Solution: choosing one of the crystals that contain ruthenium by its phonon-limited resistivity at 300 K

Here I look among 8 crystals that contain ruthenium for one with a phonon-limited resistivity at 300 K of 29.3 μΩ cm within 0.9 μΩ cm, calculating each candidate in turn with PBEsol in the unnamed code.

I start from the Fermi velocities found in earlier calculations, listed here for each candidate.

```
candidate,structure,mean Fermi velocity (×10⁵ m/s)
Nb2CuRu,I4/mmm,4.53
TiNbPtRu,P4mm,3.50
AlRu,NiAs type,5.75
NiRu,P4/nmm,3.50
IrRu,R-3m,7.09
Nb3Ru,Fm-3m,5.32
NiCuRu2,P3m1,3.17
IrRu3,P-6m2,6.13
```

I choose using a trend from earlier results for crystals that contain ruthenium: where the Fermi velocity is higher, the phonon-limited resistivity at 300 K is mostly lower. The first candidate is Nb3Ru. Its phonon-limited resistivity at 300 K is 8.8 μΩ cm. To bring the value up I need a lower Fermi velocity, so I calculate TiNbPtRu (3.50 ×10⁵ m/s) and find 29.5 μΩ cm. With this I have found the crystal for the target of 29.3 μΩ cm after two runs.